Our question is simple to state: what biaxial strain in the (001) plane brings the mean nearest-neighbour distance of Al2GaIn3N6 (Cm) to 1.965 Å, to within 0.002 Å? Calculations with PBEsol in VASP will tell us. Runs are available at -2.4, -1.2, 0, +1.2 and +2.4 % and at no other settings.

To begin, we try 0 %. The result is 1.981 Å. It helps to recall that stretching a crystal usually moves its atoms apart. With the value too high, this points us toward −2.4 %, which gives 1.966 Å. This result is close enough to the target, so the search stops after two runs.